# GaAlSb2 (Cm): setting the shear modulus by way of the share of Sb replaced by As

We want the share of Sb replaced by As at which GaAlSb2 (Cm) has a shear modulus of 31.01 GPa, give or take 0.60 GPa. To find it we run PBE calculations with VASP 6.6.1. Now, runs can be done at 0, 25, 50, 75 and 100 %, but not at any other setting.

We start at 75 %, which gives 36.73 GPa. Too high, but one run alone doesn't show the direction, so we try 50 % next and get 32.30 GPa. The last step helped but fell short, so the next run is at 25 %, further along. It gives 30.90 GPa. So 25 % is the setting we were after, with 30.90 GPa against a target of 31.01 GPa. That took three runs. Between the runs, an interpolation puts the exact value of 31.01 GPa at about 27.0 %.